Calculations with r2SCAN in VASP are made, one candidate after another, to find which of 13 crystals of space group Cm reaches a formation energy of −0.778 eV/atom within 0.090 eV/atom.

Earlier calculations provide the volume per atom for every candidate. These values are given in the following table.

| candidate | volume per atom (Å³) |
|---|---|
| Al3SbAsP | 24.06 |
| ZrHfNb2O8 | 13.24 |
| Zn3CdTeSe2S | 24.73 |
| Pb6TeSe3S2 | 30.55 |
| TiW2MoSi5 | 13.99 |
| TiAl4Co2 | 13.29 |
| HfGeSn2P4 | 26.31 |
| TaVN2 | 11.82 |
| Mg5Zn3Se4S4 | 23.07 |
| Zr7HfC3N5 | 12.37 |
| AlGa4Sb2As3 | 25.12 |
| ZnHgSe2 | 26.02 |
| ScAlIn2O6 | 11.88 |

Among crystals of space group Cm, a larger volume per atom has generally gone together with a higher formation energy in earlier results, and the search makes use of this.

The search begins with Pb6TeSe3S2. Its formation energy is calculated to be −0.588 eV/atom. This is too high, so a crystal with a smaller volume per atom is taken next: HfGeSn2P4, whose volume per atom is 26.31 Å³. It gives −0.100 eV/atom. The calculation for HfGeSn2P4 does not follow the rule of thumb, as the result moves away from the target. Other factors besides the volume per atom are evidently involved, and further candidates are considered. As the result exceeds the target, the next candidate should have a smaller volume per atom. Mg5Zn3Se4S4, with 23.07 Å³, gives −1.287 eV/atom. The last two results, joined by a straight line, suggest a volume per atom of about 24.46 Å³. Among the candidates not yet calculated, Zn3CdTeSe2S (24.73 Å³) is closest. It gives −0.743 eV/atom. This value agrees with the target of −0.778 eV/atom within the tolerance, so this crystal is the one sought.